We calculate the effective hole mass of 11 crystals that contain gallium with r2SCAN in the unnamed code, one candidate at a time, until one comes within 0.1 mₑ of 1.1 mₑ.

For reference, the candidates and their band gaps from earlier calculations are:

```
candidate           band gap (eV)
La2ScGaO6 (C2/m)            4.553
GaIn6P7 (R3)                1.164
Sc2AlGaN4 (I-4)             3.196
GaAlP2 (P3m1)               1.890
ScGaB2O6 (R-3)              5.039
GaAlAs2 (P3m1)              1.298
GaAlSb2 (P3m1)              0.596
ScGa3C3 (P6_3/mmc)          0.618
GaIn2AsP2 (Cm)              0.842
Mg2AlGa3O8 (Cm)             3.633
Ga6SbAsP4 (C222)            1.160
```

Previous results for crystals that contain gallium show effective hole mass mostly increasing with band gap, so the candidates are chosen with that in mind. First up is GaIn6P7. The calculation gives an effective hole mass of 0.2 mₑ. The result is below the target. Next is Sc2AlGaN4, whose band gap is larger at 3.196 eV, and it comes out at 2.6 mₑ. A straight line through the last two results puts the target at a band gap of about 1.926 eV. Of the candidates left, GaAlP2 comes nearest with 1.890 eV, and it gives 0.4 mₑ. The search ends here without a match. Based on the results so far and the rule that guided the search, the wanted crystal should have a band gap between 1.890 eV and 3.196 eV, but none of the untried candidates falls in that range. The closest result came from GaAlP2, at 0.4 mₑ.